Biaxial strain in the (001) plane needed for a given mean nearest-neighbour distance in W2MoSi6 (C222)

Which biaxial strain in the (001) plane gives W2MoSi6 (C222) a mean nearest-neighbour distance of 2.5627 Å, within 0.0006 Å? Runs with PBE in GPAW settle it. The available settings are 0, +0.8, +1.6 and +2.4 %, and no others can be run.

Starting at 0 % gives 2.5744 Å. Starting at the extreme setting left a value that is too high. Every remaining setting lies on one side. The next run uses +1.6 % and gives 2.5663 Å.

A linear estimate from the last two runs puts the target near +2.31 %. The closest setting, +2.4 %, gives 2.5629 Å. Close enough to the target. Search finished after three runs.